Which biaxial strain in the (100) plane gives MgZn4O5 (Cm) a mean nearest-neighbour distance of 1.975 Å, within 0.001 Å? Runs with PET-OMAD-S in UPET settle it. Calculations are limited to the settings -0.5, 0, +0.5 and +1 %.

The first run, at 0 %, gives 1.968 Å. The current result is too low. Because stretching a crystal usually moves its atoms apart, the step goes to +0.5 %. It gives 1.971 Å.

A straight line through the last two runs reaches the target near +1.17 %. The nearest available setting is +1 %, which gives 1.974 Å. The result is close enough to 1.975 Å, and the search ends here.